**Selecting among crystals that contain hafnium by elastic constant C12**

The search looks among 11 crystals that contain hafnium for one with an elastic constant C12 of 169.1 GPa, within 5.0 GPa. Candidates are calculated one by one with CHGNet 0.3.0 in the chgnet package.

Earlier calculations give the volume per atom for every candidate, as listed below.

| candidate | structure | volume per atom (Å³) |
|---|---|---|
| HfCo2 | cubic Laves | 13.49 |
| Hf2TiMoO8 | P-42m | 10.85 |
| HfC | rock salt | 12.57 |
| BaHfSO2 | P4/mmm | 18.38 |
| ZrHfGeO6 | P3m1 | 10.60 |
| HfVO4 | R-3m | 10.06 |
| HfGeO4 | R-3m | 10.20 |
| HfO2 | P4_2/mnm | 12.72 |
| Sr3HfSn2O9 | P4/mmm | 14.04 |
| Sr3Zr2HfO9 | P4/mmm | 14.61 |
| HfPt | CsCl type | 18.47 |

Earlier results for crystals that contain hafnium show that those with a larger volume per atom mostly have a lower elastic constant C12. This trend guided the choice of candidates. A first calculation for HfCo2 yields 145.5 GPa. Too low, so the search moves to a smaller volume per atom. HfC, with 12.57 Å³, gives 169.8 GPa. This crystal satisfies the target, and no further candidates are needed.